Which pressure brings the change in volume per atom of CuPd (CsCl type) to -7.2 %, give or take 0.3 %? Runs with SCAN in GPAW settle it. The available runs cover 4, 8, 12 and 16 GPa and nothing in between.

Starting from 12 GPa, the calculation gives -5.7 %. The value is above the target. One point gives no direction, so we try 8 GPa next and get -4.0 %. Drawing a straight line through the last two points puts the target near 15.5 GPa. The closest setting we can use is 16 GPa, and it yields -7.2 %. The value meets the target of -7.2 % within the tolerance. The search is complete after three runs.

For reference, the runs appear below in the sequence in which they were made.

| pressure (GPa) | change in volume (%) |
|---|---|
| 12 | -5.7 |
| 8 | -4.0 |
| 16 | -7.2 |